# Finding the strain along [0001] under uniaxial stress at which CuAg (R-3m) reaches a target transverse strain

Goal: find the strain along [0001] under uniaxial stress that gives CuAg (R-3m) a transverse strain of 0.34 %, to within 0.06 %. Method: MEAM in LAMMPS 22 Jul 2025. The available settings are -1.5, -0.75, +0.75 and +1.5 %. No other values can be run.

At -1.5 %, the first run gives 0.65 %. The current result is too high. We know that a crystal that is stretched in one direction usually shrinks across it. So we move to +0.75 %. The result there is -0.31 %. From the last two runs, a linear estimate gives about -0.77 %. The closest setting we can use is -0.75 %. This gives 0.32 %. That is close enough to 0.34 %. We stop here.